## A target mean nearest-neighbour distance among crystals that contain lanthanum

Search among 9 crystals that contain lanthanum for a mean nearest-neighbour distance of 2.82 Å, within 0.04 Å. Each candidate is calculated separately with r2SCAN, using VASP. The mean atomic mass is already known for each candidate and is listed below.

| candidate | structure | mean atomic mass (u) |
|---|---|---|
| LaSi | Pnma | 83.5 |
| La2ScAl3O9 | P-3m1 | 36.5 |
| LaYSi2O7 | C2 | 36.0 |
| LaTe | rock salt | 133.3 |
| LaScAl4 | F-43m | 48.6 |
| LaRu2P2 | I4/mmm | 80.6 |
| Ba2LaRuO6 | C2/m | 61.1 |
| NaLaTi2O6 | Imm2 | 35.4 |
| LaGaO3 | R-3c | 51.3 |

For crystals that contain lanthanum, earlier results indicate that the mean nearest-neighbour distance is mostly larger where the mean atomic mass is higher. The choice of candidates follows this trend. First candidate: LaGaO3, with 2.07 Å. Too low, so a higher mean atomic mass is chosen: LaSi, at 83.5 u. Result: 2.83 Å. LaSi meets the target with 2.83 Å, after two runs.